# Matching a target work function within a set of films with (001) faces that contain phosphorus

Our question is which of 9 films with (001) faces that contain phosphorus has a work function of 4.65 eV, allowing a tolerance of 0.03 eV. We calculate the work function with PBEsol in VASP 6.6.1, one candidate after another. The mean nearest-neighbour distance of each candidate is already known from earlier calculations, and the table below lists it.

```
candidate      crystal structure                   film  mean nearest-neighbour distance (Å)
CoWP(001)                   Pnma                 10.0 Å                                2.242
CuP2(001)                 P2_1/c                  6.8 Å                                2.199
ErP(001)               rock salt                  5.6 Å                                2.778
Fe5B3P2(001)                   –  7 Å, P at the surface                                2.012
InP(001)               rock salt                 13.7 Å                                2.698
Pd3As4P2(001)                  –  9 Å, P at the surface                                2.329
GaAlP2(001)                 Pmmn                  7.2 Å                                2.435
GdP(001)               rock salt                  8.5 Å                                2.792
Co2P(001)                   Pnma                 13.1 Å                                2.168
```

For films with (001) faces that contain phosphorus, earlier results suggest that a larger mean nearest-neighbour distance usually goes together with a smaller work function. This gives us a useful hint about which candidate to try next.

The first candidate is CuP2(001), and the calculation gives a work function of 5.26 eV.

The result is too high. Following our rule, we turn to InP(001), which has a larger mean nearest-neighbour distance of 2.698 Å, and obtain 4.64 eV.

That is close enough to 4.65 eV, which makes this crystal the one we wanted. We needed two runs to find it.